This search asks which of 12 crystals of two elements reaches an effective hole mass of 0.41 mₑ, within 0.03 mₑ. We use PBEsol in FLEUR and calculate one candidate at a time. Before these calculations, the structures had been relaxed with another method, r2SCAN.

Before starting, it helps to look at the band gap of the candidates, which earlier calculations have already provided.

| candidate | structure | band gap (eV) |
|---|---|---|
| NaBr | rock salt | 4.06 |
| CdTe | zinc blende | 0.55 |
| Li3Sb | P6_3/mmc | 0.45 |
| CaSe | rock salt | 1.97 |
| RbI | rock salt | 3.71 |
| SiC | zinc blende | 1.24 |
| Na3Sb | P6_3/mmc | 0.41 |
| SiSn | zinc blende | 0.44 |
| SrO | rock salt | 3.21 |
| BeTe | zinc blende | 1.91 |
| BAs | zinc blende | 1.09 |
| CaO | rock salt | 3.55 |

A useful guide here comes from earlier results for crystals of two elements. In these, a larger band gap is mostly found together with a larger effective hole mass, and we chose candidates accordingly.

First we calculate RbI, which gives 1.14 mₑ. This is too high, so we next take a crystal with a smaller band gap: BAs, whose band gap is 1.09 eV. It gives 0.23 mₑ. If the result changes linearly with the band gap through the last two points, the target lies at about 1.61 eV. We therefore take BeTe, whose band gap of 1.91 eV is the closest left, and get 0.28 mₑ. The result is below the target. Following the rule of thumb, we turn to a larger band gap and try CaSe (1.97 eV), which gives 0.38 mₑ. With this result the crystal meets the requirement, and the search stops.